### Adjustment of strain along [001] under uniaxial stress to reach a target volume per atom in Li2O (antifluorite)

Calculations with r2SCAN+D4 in the unnamed plane-wave code are used to find the strain along [001] under uniaxial stress at which the volume per atom of Li2O (antifluorite) comes to 7.90 Å³, to within 0.02 Å³. Calculations are available only at 0, +1.5, +3 and +4.5 %.

Initially, a run is made at +3 %. It returns 8.10 Å³. Stretching a crystal usually gives it more volume, as is known. As the value so far is too high, the search continues with 0 %, which produces 7.90 Å³. This result, 7.90 Å³ at 0 %, lies within the tolerance, and the search is concluded after two runs.